Target: a density of 4.706 g/cm³ for Ga4InAs2P3 (R3m), within 0.010 g/cm³. I vary the biaxial strain in the (10-10) plane and calculate with PBEsol, using VASP 6.6.1. I have no settings other than -2, -1, 0, +1 and +2 % to work with.

First run, at 0 %: 4.774 g/cm³. I need to correct a value that is too high. Given that stretching a crystal usually lowers its density, the setting to try is +2 %. It yields 4.644 g/cm³.

Drawing a straight line through the last two results, I expect the target at about +1.0 %. At +1 %, the nearest setting, the result is 4.709 g/cm³. This is close enough to 4.706 g/cm³. The search ends after three runs.